For AlIn3SbP3 (Amm2), the share of P replaced by As is sought at which the mean nearest-neighbour distance equals 2.55 Å to within 0.01 Å. The calculations employ PBE and were run in GPAW. Runs are possible at 0, 33.3, 66.7, 83.3 and 100 % and at no other settings.

The initial run was made at 100 % and produced 2.60 Å. The first run used the setting at one end of the range, and its value came out too high. That leaves only the settings on one side, so 66.7 % is tried next. It gives 2.56 Å. The tolerance is met, and the search is accordingly closed.